## Picking one of the crystals of space group P2 by its volume per atom

Here the question was which of 11 crystals of space group P2 reaches a volume per atom of 12.90 Å³, to within 0.60 Å³. The candidates were done one after another with PBEsol in VASP. For each candidate, the mean atomic mass is already known, as listed below.

```json
[
  {"candidate": "SiGeCO6", "mean atomic mass (u)": 23.2},
  {"candidate": "LaYTa2O8", "mean atomic mass (u)": 59.8},
  {"candidate": "AgAuSn6Bi2", "mean atomic mass (u)": 143.5},
  {"candidate": "ScCuW2O8", "mean atomic mass (u)": 50.3},
  {"candidate": "Zn2PBr", "mean atomic mass (u)": 60.4},
  {"candidate": "MgZnW2O8", "mean atomic mass (u)": 48.8},
  {"candidate": "GaInSbAs", "mean atomic mass (u)": 95.3},
  {"candidate": "Ti2Al5Ni", "mean atomic mass (u)": 36.2},
  {"candidate": "ZrTaSi4", "mean atomic mass (u)": 64.1},
  {"candidate": "HfTi3O8", "mean atomic mass (u)": 37.5},
  {"candidate": "SiGeO4", "mean atomic mass (u)": 27.5}
]
```

The choice is guided by earlier results for crystals of space group P2: in those, a higher mean atomic mass mostly came with a larger volume per atom. The search begins with Ti2Al5Ni. Its volume per atom is 15.04 Å³. That is too high, so the next candidate should have a lower mean atomic mass: SiGeCO6, with a mean atomic mass of 23.2 u. It gives 12.24 Å³. From a linear estimate based on the last two results, a mean atomic mass of about 26.3 u is needed. Among the remaining crystals SiGeO4, at 27.5 u, is nearest to that. It gives 13.22 Å³. This crystal is the answer, since its result is within the tolerance of the target.